Among 14 crystals that contain aluminium, which one reaches a band gap of 2.810 eV within 0.200 eV? The band gap is calculated for a single candidate at a time, using vdW-DF-C09 in SIESTA. The crystal structures had been relaxed with r2SCAN before these calculations. The mean atomic mass of each candidate is already known and is listed below.

| candidate | mean atomic mass (u) |
|---|---|
| ScAlBN3 (P3m1) | 20.8 |
| Y2ScAl2InN6 (C2/m) | 39.6 |
| Al4Ni3Ag (P4/mmm) | 49.0 |
| Al5GaN6 (P3m1) | 24.1 |
| TaAl6Cu (P4/mmm) | 50.8 |
| Al2GeO4F2 (Pnma) | 25.4 |
| CaLaAlO4 (I4mm) | 38.6 |
| HfAl2PbO6 (R32) | 53.6 |
| Y2Al3InN6 (C2/m) | 38.1 |
| Al2In3Sb3As2 (R3m) | 91.4 |
| Al5In3Sb3As2P3 (Pm) | 68.0 |
| Al2GaSbP2 (Imm2) | 51.2 |
| CaHfAl2O6 (R32) | 36.9 |
| AlIn7Sb3As2P3 (Pm) | 89.9 |

For crystals that contain aluminium, earlier results suggest that the band gap is mostly smaller where the mean atomic mass is higher. We let this guide the search.

The first candidate is Y2Al3InN6, and its band gap comes out as 1.347 eV.

The result is below the target, so we pick a crystal with a lower mean atomic mass. ScAlBN3, at 20.8 u, gives 2.652 eV.

This crystal meets the target of 2.810 eV within the tolerance, which ends the search after two runs.